## Transverse speed of sound of Sc3Al3Ga5BN12 (P31m) as a function of share of Ga replaced by In

Task: find the share of Ga replaced by In at which Sc3Al3Ga5BN12 (P31m) has a transverse speed of sound of 3.642 km/s, give or take 0.020 km/s. Each run uses PBEsol in the unnamed plane-wave code. We can only run the calculations at 40, 60, 80 and 100 %.

We start at 60 %. The result is 3.694 km/s. That is too high. One run cannot show which way to go, so we try a second setting, at 40 %. It gives 3.828 km/s. The last step was in the wrong direction. We try 80 % instead, on the other side, which gives 3.643 km/s. That is close enough to 3.642 km/s. The search stops after three runs.

All of these runs are collected in the following table. They appear in the order they were carried out.

```
share replaced (%),transverse speed of sound (km/s)
60,3.694
40,3.828
80,3.643
```